Finding the pressure that gives Al2SeS (P-6m2) a chosen minimum optical phonon frequency

In this example, the question is at which pressure the minimum optical phonon frequency of Al2SeS (P-6m2) reaches 43 cm⁻¹, within 1 cm⁻¹. To answer it, we run calculations with PBE+D3(BJ) in VASP. Before you choose, check which settings are available. The calculations exist only for 0, 1, 2 and 4 GPa.

Our first try is at 0 GPa, and it gives 25 cm⁻¹. At this point the search has one direction open: the first run used an end setting and its value was too low. So 1 GPa is next, and it gives 30 cm⁻¹. A straight line through the last two runs reaches the target at about 3.6 GPa. The nearest available setting is 4 GPa, which gives 43 cm⁻¹. This result is close enough to the target of 43 cm⁻¹, and the search stops here after three runs.